At which share of Cd replaced by Mg does the lattice parameter c of ZnCdO2 (P3m1) come to 5.130 Å, within 0.030 Å? I tried to answer this with PBEsol calculations in VASP 6.6.1. I could only run the calculations at 0, 25, 50, 75 and 100 %, so the answer has to come from those settings.

At 0 %, the result is 5.637 Å.
At the edge of the available range, the first setting gives a value above the target. The search is thus restricted to one side. Setting 25 % is tried next and yields 5.470 Å.
A straight line through the last two runs reaches the target at about 76 %. The nearest setting available is 75 %, and it gives 5.220 Å.
Drawing a straight line through the last two results, I expect the target near 93 %. I ran the closest available setting, 100 %, and got 5.131 Å.
This is within the tolerance, so the search is over.